**Setting the lattice parameter b of ZrSnSe4 (single layer) with the share of Se replaced by S: a worked example**

We want the lattice parameter b of ZrSnSe4 (single layer) to equal 6.45 Å, within 0.02 Å. The setting we vary is the share of Se replaced by S. Each run is an LDA calculation in VASP 6.6.1. Keep in mind that only a few settings are available. They are 0, 25, 50, 75 and 100 %.

The first run is at 25 %. It gives 6.58 Å.

This value is too high. One run does not tell us which way to go. So we make a second run at 75 %, which gives 6.44 Å. That is what we wanted. The target of 6.45 Å is reached within the tolerance, and the search ends after two runs.